Search for a target defect formation energy among palladium vacancies in crystals that contain palladium

From a set of 9 palladium vacancies in crystals that contain palladium, a crystal with a defect formation energy of 1.428 eV, within 0.030 eV, is to be found. For this, r2SCAN calculations in the unnamed plane-wave code are carried out on one candidate after another.

The following table gives, for each candidate, the outward shift of the neighbours taken from earlier calculations.

| candidate | crystal structure | defect | mean outward shift of neighbours (Å) |
|---|---|---|---|
| PdTe2 | CdI2 type | Pd vacancy, cell of 26 atoms | 0.264 |
| LuInPd | P-62m | Pd vacancy (next to 6 In and 3 Lu), cell of 26 atoms | -0.088 |
| CuPd7 | Fm-3m | Pd vacancy (next to 12 Pd), cell of 31 atoms | -0.049 |
| Pd5GeSn | P4/mmm | Pd vacancy (12-fold site), cell of 27 atoms | -0.028 |
| Pd2Rh | CdI2 type | Pd vacancy, cell of 26 atoms | -0.052 |
| Mg4Pd3 | R-3 | Pd vacancy, cell of 27 atoms | 0.004 |
| La3Pd4 | R-3 | Pd vacancy (site 1 of 3), cell of 27 atoms | -0.002 |
| Hf2Pd | antifluorite | Pd vacancy, cell of 23 atoms | -0.107 |
| PdPt | P4/mmm | Pd vacancy, cell of 31 atoms | -0.063 |

Earlier results show a trend for palladium vacancies in crystals that contain palladium: those with a larger outward shift of the neighbours mostly have a lower defect formation energy. Candidates are chosen with this in mind.

1. For the Pd vacancy in CuPd7, the first candidate, the result is 1.221 eV.
2. Since the value falls short of the target, the next candidate should have a smaller outward shift of the neighbours. The calculation for the Pd vacancy in LuInPd, whose outward shift of the neighbours is -0.088 Å, gives 1.453 eV.

The result matches the target of 1.428 eV within the tolerance, so this crystal is the one sought, found after two runs.